Finding the share of Se replaced by S that gives InAgSe2 (I-42d) the wanted volume per atom

For InAgSe2 (I-42d), we search for the share of Se replaced by S that gives a volume per atom of 25.294 Å³, within 0.200 Å³. Each run uses SevenNet-0 in SevenNet. Only 0, 25, 50, 75 and 100 % are available as settings for the runs.

Our first run uses 75 % and returns 26.234 Å³. The value is too high. With only one run we cannot tell the direction, so a second run at 100 % follows and gives 25.363 Å³. That is close enough to the target of 25.294 Å³, and the search ends.